Calculations with HSE06 in VASP 6.6.1 are used to find the biaxial strain in the (0001) plane at which the band gap of MgZnPI (P3m1) comes to 1.66 eV, allowing a deviation of 0.01 eV. All structures used here were first relaxed with PBEsol. It should be understood that results can be obtained solely at -0.8, 0, +0.8 and +1.6 %.

At 0 %, the starting point, the result is 1.73 eV. Being too high, this value calls for a second run, since the direction of change cannot be inferred from one result. At +1.6 % the value is 1.66 eV. This value lies within the tolerance, so no further runs are needed.